We search 11 point defects in crystals that contain aluminium for one with a substitution energy of −0.465 eV to within 0.100 eV, running SevenNet-l3i5 calculations in SevenNet one candidate at a time. For each candidate, the distance to the site's neighbours is known from earlier calculations and appears below.

```
candidate   crystal structure                      defect  mean distance to neighbours (Å)
Hf2Al3Cu                 R-3m  Fe-doped, cell of 24 atoms                           2.5556
Mg3AlGaO6                 R3m   F-doped, cell of 44 atoms                           1.9622
Al4Ga3P7                  R3m  Cd-doped, cell of 42 atoms                           2.5508
AlGa3InSb5                R3m  Sn-doped, cell of 30 atoms                           2.7775
AlRu                CsCl type  Si-doped, cell of 32 atoms                           2.5384
Al4As3P                   R3m  Ge-doped, cell of 32 atoms                           2.4687
TiAl2                I4_1/amd  Zn-doped, cell of 24 atoms                           2.8181
InAlN2                   P3m1  Si-doped, cell of 32 atoms                           1.8453
AlCuTe2                 I-42d  Mg-doped, cell of 32 atoms                           2.7649
Ta3Al3N8                 R-3m   P-doped, cell of 28 atoms                           2.3098
ScAlInN3                 P3m1  Hg-doped, cell of 36 atoms                           2.2462
```

Among point defects in crystals that contain aluminium, a larger distance to the site's neighbours has mostly gone with a lower substitution energy in earlier results, which helps us decide what to try. We start with F-doped Mg3AlGaO6, whose substitution energy comes out as 1.482 eV. With the result above the target, the next choice is Si-doped AlRu, which has a larger distance to the site's neighbours of 2.5384 Å. Its result is −0.423 eV. This crystal is the one we were looking for, and the search stops here.